To find a crystal among 14 crystals of space group C2/m with a minimum direct gap of 1.8 eV (within 0.1 eV), candidates were calculated one after another at the HSE06 level using VASP. Prior to these calculations, all structures were relaxed with PBE+D3(BJ). The mean atomic mass of each candidate, which was already known, is listed in the following table.

| candidate | mean atomic mass (u) |
|---|---|
| As2Se3 | 77 |
| Bi2Sb2Te3S3 | 114 |
| Bi4Te4SeS | 146 |
| Zr2PtSnS8 | 63 |
| Hg6Si2O7 | 91 |
| AgBiCl4 | 76 |
| SbBr3 | 90 |
| AlCl3 | 33 |
| As2S3 | 49 |
| AlCuI4 | 100 |
| Li2P3 | 21 |
| LiBiCl4 | 60 |
| HfSeS | 97 |
| As2Te3 | 107 |

Earlier results for crystals of space group C2/m show that those with a higher mean atomic mass mostly have a smaller minimum direct gap. This guides the choice among the candidates.

The first candidate is Hg6Si2O7, with a calculated minimum direct gap of 2.7 eV.

The value lies above the target, and the next candidate, As2Te3, has a higher mean atomic mass of 107 u. It yields 0.8 eV.

On a linear estimate, the target should be met at a mean atomic mass near 99 u. AlCuI4, with a mean atomic mass of 100 u, is the nearest of the remaining crystals and gives 1.8 eV.

With this result, the search has found the crystal it was looking for, after three runs.